Which biaxial strain in the (0001) plane gives TaWSe3S (P3m1) the wanted mean nearest-neighbour distance

The question is at which biaxial strain in the (0001) plane the mean nearest-neighbour distance of TaWSe3S (P3m1) reaches 2.529 Å, within 0.001 Å. I answered it with PBE+D3(BJ) calculations in VASP 6.6.1. The setup allows runs at 0, +0.75, +1.5 and +2.25 % and at no other settings.

I started at 0 %, which gives 2.523 Å. The value so far is too low. Since stretching a crystal usually moves its atoms apart, the next run was +0.75 %, which gave 2.529 Å. This lies within the tolerance of the target, which ends the search.